# The thickness of a film with (100) faces required for a set electron affinity in HfO2 (P4_2/nmc)

We seek the thickness of a film with (100) faces at which HfO2 (P4_2/nmc) has an electron affinity of 1.94 eV, to within 0.01 eV. The electron affinity is calculated with RPBE using VASP 6.6.1. The geometries used here come from an earlier relaxation with PBE. Consider only 3.6, 5.4, 7.2 and 9 Å, since runs at any other setting are not possible here.

We begin at 3.6 Å and obtain 2.10 eV. At the outermost setting the value is too high. The remaining candidates all lie on one side, and the next is 5.4 Å. This run gives 2.07 eV. The value moved toward the target but did not reach it, so we continue to 7.2 Å. The result is 1.94 eV. The value is accepted. In total, three runs were made.